Using PET-OMat-S in UPET, we calculate the Young's modulus of 14 crystals that contain titanium one by one until one comes within 10.0 GPa of 190.2 GPa. From previous calculations, we already know the formation energy of every candidate. They are listed below.

| candidate | structure | formation energy (eV/atom) |
|---|---|---|
| Zr2TiMoN2 | Amm2 | -1.09 |
| TiNb4CN4 | C2/m | -1.04 |
| Ti4Ni7Ge6 | Im-3m | -0.51 |
| TiAl5Ir | P4/mmm | -0.55 |
| TiCo2Hg | Heusler | 0.01 |
| TiCrH | Amm2 | -0.07 |
| Ti2TaNbAl4Ru8 | I4/mmm | -0.72 |
| Ti2PN | P4/mmm | -1.03 |
| Zr3Ti4N7 | Immm | -1.75 |
| HfTi4C2N3 | R3m | -1.43 |
| TiNi6Si3Ge3 | P-6m2 | -0.38 |
| TiSiC2 | P-4m2 | -0.04 |
| TiAl2Ag | I-4m2 | -0.17 |
| TiCdCu2Te4 | I-42m | -0.31 |

To choose among the candidates, we lean on earlier results for crystals that contain titanium. In those, a higher formation energy mostly came with a lower Young's modulus.

1. The first candidate is Zr3Ti4N7, and its Young's modulus comes out as 343.2 GPa.
2. That is too high. The next candidate, Ti2PN, has a higher formation energy (-1.03 eV/atom) and gives 237.3 GPa.
3. A straight line through the last two results puts the target at a formation energy of about -0.71 eV/atom. Of the candidates left, Ti2TaNbAl4Ru8 comes nearest (-0.72 eV/atom), and it gives 259.1 GPa.
4. The result for Ti2TaNbAl4Ru8 moved away from the target, against the rule of thumb, so the formation energy is not all that counts here. We carry on with the search. To bring the value down, we choose a crystal with a higher formation energy, namely TiNi6Si3Ge3 (-0.38 eV/atom). The result is 191.1 GPa.

The result falls inside the tolerance, so this crystal is the one we were after.